I ran PBEsol in VASP 6.6.1 to find the biaxial strain in the (001) plane at which TaVO5 (Pmc2_1) reaches a density of 4.77 g/cm³. The tolerance was 0.01 g/cm³. At the moment the only settings I can compute are 0, +1.5, +3 and +4.5 %.

The first run, at +1.5 %, gives 4.64 g/cm³.

The current value is too low. The relevant fact here is that stretching a crystal usually lowers its density. Following it, the next setting is 0 %. That run gives 4.77 g/cm³. That result meets the target within the tolerance. No further runs are needed.